Our candidates are 9 crystals of space group R-3m. The goal is a maximum atomic spin moment of 0.748 μB, within 0.090 μB. Each calculation uses PBE in SIESTA and covers one crystal.

The table below lists the density of states near the Fermi level for every candidate, taken from earlier calculations.

| candidate | DOS within 0.2 eV of the Fermi level (states/eV per atom) |
|---|---|
| Mn2Fe4HgGe | 1.4 |
| Co2Ni3O5 | 1.0 |
| NiPt | 1.5 |
| Mn2InNi4Sb | 0.6 |
| Zr2Co3Os | 1.1 |
| Mn3Fe5Pt2 | 1.4 |
| Ni4Pd | 1.7 |
| Fe2Co4SiPb | 0.6 |
| Fe4Ni | 1.0 |

Earlier results give us a rule of thumb for crystals of space group R-3m. When the density of states near the Fermi level is higher, the maximum atomic spin moment is mostly smaller. This guides which candidate we try.

First up is Mn2Fe4HgGe, with a maximum atomic spin moment of 2.208 μB. Too high. The next candidate should have a higher density of states near the Fermi level. We choose Ni4Pd, whose density of states near the Fermi level is 1.7 states/eV per atom, and get 0.736 μB. It meets the target within the tolerance. We have found our crystal.